The aim is to identify, among 12 films with (110) faces, one whose electron affinity equals 4.172 eV within 0.100 eV. Each candidate is calculated separately in CP2K using PBE+D4. All structures used here were previously relaxed with PBE. The band gap of each candidate is known from earlier calculations and is listed below.

| candidate | crystal structure | film | band gap (eV) |
|---|---|---|---|
| AlN(110) | rock salt | 12.9 Å | 1.205 |
| AlHO2(110) | Pnma | 4.1 Å | 3.964 |
| BaO(110) | rock salt | 6.0 Å | 0.871 |
| ZnHgO2(110) | Cmmm | 6.1 Å | 0.185 |
| ZnO(110) | zinc blende | 11.5 Å | 1.092 |
| InAs(110) | zinc blende | 8.7 Å | 0.809 |
| InCuSe2(110) | I-42d | 8.3 Å | 0.613 |
| AlAs(110) | zinc blende | 22.3 Å | 0.999 |
| BaSrCl2F2(110) | Imma | 8.6 Å | 5.155 |
| InN(110) | zinc blende | 10.7 Å | 0.405 |
| CuInS2(110) | I-42d | 7.9 Å | 0.681 |
| NaC(110) | I4_1/acd | 4.8 Å | 3.753 |

The search is guided by earlier results for films with (110) faces: in these, a larger band gap is mostly accompanied by a smaller electron affinity.

For the first candidate, AlN(110), the calculation yields 3.470 eV.

With the value too low, InN(110) is chosen next for its smaller band gap of 0.405 eV. The calculation returns 4.803 eV.

A linear estimate from the two most recent results places the target near a band gap of 0.784 eV. The closest remaining candidate is InAs(110) (0.809 eV), which yields 4.109 eV.

The result is within the tolerance, and the search ends with this crystal.